Looking among crystals that contain silver for one with a given shear modulus

The question is which of 8 crystals that contain silver has a shear modulus of 21.32 GPa, within 0.40 GPa. The shear modulus is calculated with N12 in VASP 6.6.1, one candidate at a time. Here is the formation energy for each candidate, taken from earlier calculations:

```json
[
  {"candidate": "Mg2InAgSe4", "structure": "I-42m", "formation energy (eV/atom)": -0.6875},
  {"candidate": "LiGa2AgSe4", "structure": "I-4", "formation energy (eV/atom)": -0.6325},
  {"candidate": "CaMgInAgSe4", "structure": "I-4", "formation energy (eV/atom)": -0.8191},
  {"candidate": "AlAgSiS4", "structure": "I-4", "formation energy (eV/atom)": -0.6543},
  {"candidate": "In3AgP2Te2", "structure": "P-4m2", "formation energy (eV/atom)": -0.1726},
  {"candidate": "Ca2InAgSe4", "structure": "I-42m", "formation energy (eV/atom)": -0.9476},
  {"candidate": "Ag2HgSnTe3S", "structure": "Cc", "formation energy (eV/atom)": -0.1218},
  {"candidate": "AlCd2AgSe4", "structure": "I-42m", "formation energy (eV/atom)": -0.5187}
]
```

To pick the next candidate, it helps that earlier results for crystals that contain silver show the shear modulus mostly rising with the formation energy: a higher formation energy tends to mean a higher shear modulus.

I began with LiGa2AgSe4 and got a shear modulus of 19.10 GPa. That is too low, so a crystal with a higher formation energy comes next: AlCd2AgSe4, whose formation energy is −0.5187 eV/atom. It gives 17.90 GPa. Against expectation, AlCd2AgSe4 lands further from the target, which shows that formation energy isn't the only factor. To bring the value up, In3AgP2Te2 is next, as its formation energy is higher (−0.1726 eV/atom). The result is 21.44 GPa. It falls within the tolerance, so the crystal has been found.